For Al2Ga3N5 (R3m), we vary the biaxial strain in the (0001) plane until the volume per atom matches 11.533 Å³ within 0.030 Å³. All runs use PET-OMat-S in UPET. The available settings are limited to -0.75, 0, +0.75 and +1.5 %.

A first run at -0.75 % gives a value of 11.169 Å³.

We know that stretching a crystal usually gives it more volume. As the present value is too low, the search continues with +0.75 % and obtains 11.447 Å³.

The last two runs define a straight line that meets the target at about +1.21 %. We therefore calculate at +1.5 %, the nearest option, which gives 11.588 Å³.

No setting meets the tolerance. The target of 11.533 Å³ lies between the results for +0.75 % and +1.5 %, which are neighbouring settings, but neither result falls within the tolerance. The closer of the two is +1.5 %, with 11.588 Å³. A linear interpolation between the two results reaches the target at about +1.21 %.